## How the pressure can be chosen to give TaVS5 (Pm) a required volume per atom

This section shows how the pressure needed for a volume per atom of 20.1 Å³ in TaVS5 (Pm) can be found by calculation. We accept a deviation of 0.2 Å³ and use PBEsol in the unnamed code. The calculations can be carried out only at the following settings: 0, 2.5, 5 and 10 GPa.

We begin at 2.5 GPa and obtain 19.1 Å³.

Our result is too low, and we use what is known to decide the next step. As pressure lowers the volume per atom, the appropriate setting is 0 GPa. With it we obtain 20.0 Å³.

The value agrees with the target of 20.1 Å³ within the tolerance, which concludes the search after two runs.